## Searching crystals that contain barium for a wanted volume per atom

We look for a volume per atom of 39.5 Å³, to within 0.8 Å³, among 11 crystals that contain barium, calculating the candidates one by one with PBE+D4 in VASP.

The mean atomic mass of each candidate is already known and is listed below.

```
candidate  structure  mean atomic mass (u)
BaAg2Se2      I4/mmm                 102.2
Ba4Te3Se       Pm-3m                 126.4
BaLaBi        I4/mmm                 161.7
BaSe       rock salt                 108.2
Ba2TeSe       P4/mmm                 120.3
BaTe       rock salt                 132.5
Ba2Bi         I4/mmm                 161.2
Ba2CaN2       I4/mmm                  68.6
Ba2ZnN2       I4/mmm                  73.6
Ba4TeSe3       Pm-3m                 114.2
Ba2BeN2       I4/mmm                  62.3
```

Earlier results for crystals that contain barium show that those with a higher mean atomic mass mostly have a larger volume per atom, and we use this to guide the choice. We start with BaSe, which gives 35.8 Å³. The value is too low. Ba2TeSe has a higher mean atomic mass, namely 120.3 u, so it comes next, giving 39.3 Å³. With this result inside the tolerance, the search has found its crystal after two runs.